Picking one of the crystals of space group R3m by its maximum zone-centre phonon frequency without LO shift

Here is our question. Which of 10 crystals of space group R3m has a maximum zone-centre phonon frequency without LO shift of 396 cm⁻¹, within 20 cm⁻¹? We calculate the maximum zone-centre phonon frequency without LO shift for one candidate at a time, using MACE-MPA-0 in MACE.

Before starting, look at the mean atomic mass. The table gives it for all candidates.

| candidate | mean atomic mass (u) |
|---|---|
| TaVSiC | 68.00 |
| Mg2BiCl | 73.26 |
| Mg5Se2S3 | 37.56 |
| TaSi7C8 | 29.60 |
| Zn5Cd2O7 | 47.41 |
| NbVSiC | 45.99 |
| ScGaO3 | 32.54 |
| Al2SbP | 51.67 |
| ScGaN2 | 35.67 |
| Ga5SbAs4 | 77.01 |

Earlier work on crystals of space group R3m gives us a hint. If the mean atomic mass is higher, the maximum zone-centre phonon frequency without LO shift is mostly lower. We follow this hint when choosing. The first candidate is ScGaO3. Its maximum zone-centre phonon frequency without LO shift comes out as 660 cm⁻¹. This result is too high. So we pick a crystal with a higher mean atomic mass. We choose Al2SbP, whose mean atomic mass is 51.67 u. It gives 408 cm⁻¹. This crystal is the one we wanted. The search ends after two runs.